We want the strain along [010] under uniaxial stress at which FeNiB2 (Amm2) has a density of 7.533 g/cm³. A deviation of up to 0.006 g/cm³ is acceptable. The calculations use LDA in VASP. Runs are available only at -2.4, -1.2, 0, +1.2 and +2.4 %.

The search starts at 0 %, which gives 7.473 g/cm³.

At this point the value is too low. A known fact helps here: stretching a crystal usually lowers its density. It points the search toward -2.4 %. The value for -2.4 % is 7.530 g/cm³.

This meets the target within the tolerance. The search took two runs.